Tuning the minimum direct gap of BeCdSi2P4 (I-4) by pressure

Aim of this experiment: find the pressure that brings the minimum direct gap of BeCdSi2P4 (I-4) to 1.34 eV (tolerance 0.01 eV). Method: PBEsol, as implemented in GPAW with local orbitals. Before these calculations, all structures were relaxed with PBE. Keep in mind that calculations are possible at 0, 4, 8, 12 and 16 GPa and at no other settings.

Run 1 is made at 0 GPa. Result: 1.42 eV. The first run used a setting at one end of the available range, and its result came out too high. Only settings on one side are left to try, so the next run uses 4 GPa. It gives 1.36 eV. The last change helped but did not go far enough. Going on to 8 GPa gives 1.31 eV. Result of the search: no setting found. Neighbouring settings 4 GPa and 8 GPa give values on either side of the target of 1.34 eV, and both are outside the tolerance. Closest setting: 4 GPa, at 1.36 eV. Linear estimate for the target: about 5.6 GPa.